**Finding the pressure that gives Pb2NCl (R-3m) its wanted density**

This search asks at which pressure Pb2NCl (R-3m) reaches a density of 8.45 g/cm³, within 0.02 g/cm³. VASP with PBE supplies the values. Only the settings 0, 1, 2 and 3 GPa are available for a run, and the search stays within them.

A first run at 0 GPa returns 8.31 g/cm³.

At this point the value is too low. The next run uses 1 GPa, because pressure raises the density, and it gives 8.46 g/cm³. The result falls within the tolerance, which completes the search.